The question here is at which share of O replaced by N the maximum gap near the Fermi level of YNbO4 (C2/c) reaches 2.27 eV, within 0.01 eV. We answer it with r2SCAN calculations in VASP. We were able to run the calculations at 0, 3.12, 6.25 and 12.5 %, and at no other settings.

A first calculation at 3.12 % gives a value of 2.29 eV. This is too high, and a single run does not show which way to go. A second run at 6.25 % gives 2.26 eV. Since this matches the target of 2.27 eV within the tolerance, no further runs are needed.